Search over strain along [001] under uniaxial stress for a wanted volume per atom of ZrCoBi (half-Heusler)

Sought: the strain along [001] under uniaxial stress at which ZrCoBi (half-Heusler) has a volume per atom of 20.244 Å³, within 0.010 Å³. Calculations with PBE in CP2K 2026.2. Only the settings -1.5, -1, -0.5 and 0 % are available for runs.

Run 1 at 0 %: 20.386 Å³.
The result is too high, and stretching a crystal usually gives it more volume. The search therefore continues with −1 %, giving 20.268 Å³.
Still short of the target after a step the right way. At −1.5 %, further on, the result is 20.209 Å³.
The target 20.244 Å³ lies between the results for −1.5 % and −1 %, yet both miss the tolerance. The nearest is −1 %, at 20.268 Å³. Interpolating linearly gives roughly −1.20 %.